Question: at which biaxial strain in the (10-10) plane does the density of Ti4W5 (P-3m1) reach 12.808 g/cm³, within 0.020 g/cm³? The answer is obtained from r2SCAN calculations in the unnamed plane-wave code. Calculations are available only at -2, -1, 0, +1 and +2 %.

The first run, at +1 %, gives 12.674 g/cm³. It is known that stretching a crystal usually lowers its density. As the value so far is too low, the search continued with -1 %. The result was 12.934 g/cm³.

By a linear estimate from the two latest runs, the target lies at about 0.0 %. The run is made at 0 %, the nearest possible setting, and gives 12.799 g/cm³. The deviation from the target 12.808 g/cm³ is within the tolerance, so the search stops here.